I am looking for a crystal among 10 crystals of three elements whose mean nearest-neighbour distance is 2.5413 Å, give or take 0.0300 Å. Each candidate is calculated separately with rSCAN in GPAW.

For each candidate I already have the mean atomic mass:

<table>
<tr><th>candidate</th><th>structure</th><th>mean atomic mass (u)</th></tr>
<tr><td>Zn2SeS</td><td>P-4m2</td><td>60</td></tr>
<tr><td>ScAuSn</td><td>half-Heusler</td><td>120</td></tr>
<tr><td>NaMoS3</td><td>cubic perovskite</td><td>43</td></tr>
<tr><td>LuCdSn</td><td>half-Heusler</td><td>135</td></tr>
<tr><td>Ga4P3N</td><td>Cm</td><td>48</td></tr>
<tr><td>Ga3P2N</td><td>P3m1</td><td>48</td></tr>
<tr><td>Sc6Ga2O</td><td>Fm-3m</td><td>47</td></tr>
<tr><td>In3AsP2</td><td>P3m1</td><td>80</td></tr>
<tr><td>TiPtGe</td><td>half-Heusler</td><td>105</td></tr>
<tr><td>KYS2</td><td>R-3m</td><td>48</td></tr>
</table>

Earlier results for crystals of three elements show that those with a higher mean atomic mass mostly have a larger mean nearest-neighbour distance. I used this to guide the choice.

I began with LuCdSn. Its mean nearest-neighbour distance comes out as 2.9414 Å. Since the result is above the target, I picked a crystal with a lower mean atomic mass: TiPtGe, at 105 u. It gives 2.5738 Å. That is too high, so the next candidate should have a lower mean atomic mass. I chose In3AsP2, whose mean atomic mass is 80 u. It gives 2.5670 Å. That is within tolerance of the target, so this is the crystal the search was for.